### Tuning the minimum direct gap of AlSe (single layer) by biaxial strain in its plane

The question is which biaxial strain in its plane brings the minimum direct gap of AlSe (single layer) to 4.052 eV, within 0.010 eV. Each run uses GLLB-SC in GPAW. All crystal structures had first been relaxed with r2SCAN. Runs can be made at -2, -1, 0, +1 and +2 % and at no other settings.

Starting at 0 % gives 4.107 eV.

Too high so far. With a single run the direction is unknown, so -2 % is tried next: 4.243 eV.

The last two runs, joined by a straight line, point to about +0.8 %. +1 % is the closest available and gives 4.058 eV.

With 4.058 eV at +1 %, the target of 4.052 eV is met after three runs.

Every run described, listed in order:

| strain (%) | minimum direct gap (eV) |
|---|---|
| 0 | 4.107 |
| -2 | 4.243 |
| 1 | 4.058 |